### Adjustment of biaxial strain in its plane to obtain a given work function in NbWS4 (single layer)

At which biaxial strain in its plane does the work function of NbWS4 (single layer) come to 6.105 eV, within a tolerance of 0.005 eV? This is established through calculations with PBEsol using CP2K. For this purpose, computations are limited to the values 0, +0.8, +1.6 and +2.4 %.

An initial calculation at 0 % yields 6.034 eV.

At the limit of the range the value obtained was lower than required. The search therefore moves inward to +0.8 %, for which the calculation gives 6.068 eV.

The last two runs, joined by a straight line, indicate the target at roughly +1.67 %. The closest setting that can be used is +1.6 %, where the result is 6.102 eV.

With this result the target of 6.105 eV is met within the tolerance, and the search is complete.